The aim is to find the pressure at which the transverse speed of sound of CaS (rock salt) equals 4.026 km/s to within 0.008 km/s. I use PET-OMAD-S calculations carried out with UPET 0.3.1. For this question I was limited to 0, 1, 2, 3 and 4 GPa.

My first run, at 0 GPa, gives 3.873 km/s. I began at an extreme of the setting range and obtained a value below the target. That left settings on one side only, and I continued with 2 GPa, which yielded 3.916 km/s.

The last step went in the right direction but not far enough, so I continue to 3 GPa. This gives 3.988 km/s. The last step helped but did not go far enough. A run further on, at 4 GPa, yields 4.029 km/s. This matches the target of 4.026 km/s within the tolerance, so I stopped the search after four runs.